Goal: an ionisation energy of 5.9 eV, to within 0.1 eV. The candidates are 9 films with (100) faces that contain oxygen. r2SCAN calculations in the unnamed code are run for one at a time. The mean nearest-neighbour distance of every candidate is known from earlier calculations. Here they are.

```
candidate,crystal structure,film,mean nearest-neighbour distance (Å)
Al2In2S5O(100),C2,18.1 Å,2.2253
BaSrCa2Sb2O(100),I4mm,4.8 Å,2.7118
ZrSO(100),P4/nmm,10.7 Å,2.3084
SrBiIO2(100),Cmcm,11.7 Å,2.4489
ScHfTaO6(100),P4_2nm,7.2 Å,1.9515
SiGeN2O(100),P2_1,9.5 Å,1.6742
Sc2O3(100),C2/m,16.9 Å,2.0385
Lu4S5O(100),C2,14.7 Å,2.4051
ZrO2(100),P2_1/c,5.1 Å,2.0060
```

The choice is guided by earlier results. In films with (100) faces that contain oxygen, a larger mean nearest-neighbour distance mostly comes with a lower ionisation energy.

The first candidate is BaSrCa2Sb2O(100). Its ionisation energy comes out at 2.4 eV. Too low. We move to a smaller mean nearest-neighbour distance and pick Sc2O3(100) (2.0385 Å). The result is 6.8 eV. Next comes a linear estimate: a mean nearest-neighbour distance of about 2.1762 Å. That points to Al2In2S5O(100), whose mean nearest-neighbour distance is 2.2253 Å. It gives 5.9 eV. Close enough. This is the crystal with a result near 5.9 eV, and no more candidates are needed.